**Control of the mean nearest-neighbour distance of BAs (zinc blende) by the pressure**

Calculations with PBE+D3 in CP2K 2026.2 locate the pressure at which the mean nearest-neighbour distance of BAs (zinc blende) comes to 2.050 Å, accepting a deviation of 0.002 Å. We compute this quantity only at 0, 2.5, 5 and 10 GPa.

Starting at 0 GPa, we obtain a value of 2.076 Å.

So far the value is too high. The known trend that pressure usually brings the atoms closer together points toward 5 GPa, and the run there produces 2.051 Å.

This result lies within the tolerance, and the search ends.